**Target band gap of AlBN2 (P3m1) and the corresponding biaxial strain in the (0001) plane**

A band gap of 4.154 eV, within 0.040 eV, was sought for AlBN2 (P3m1) by varying the biaxial strain in the (0001) plane. All runs were performed with PBE in Quantum ESPRESSO 7.5. The settings available for the runs are limited to -3.6, -2.4, -1.2 and 0 %.

The calculation at 0 %, the first of the series, gave 4.218 eV. With the first run placed at the end of the range and its value found to be too high, the settings on one side were excluded. The calculation at −2.4 % followed and gave 3.842 eV. With the target enclosed by the runs at −2.4 % and 0 %, the setting −1.2 % was chosen in between. It yielded 4.041 eV. The search was concluded without success. Neighbouring settings −1.2 % and 0 % give results on either side of 4.154 eV, but outside the tolerance. A linear estimate puts the target at roughly −0.4 %, while the best available result is 4.218 eV, for 0 %.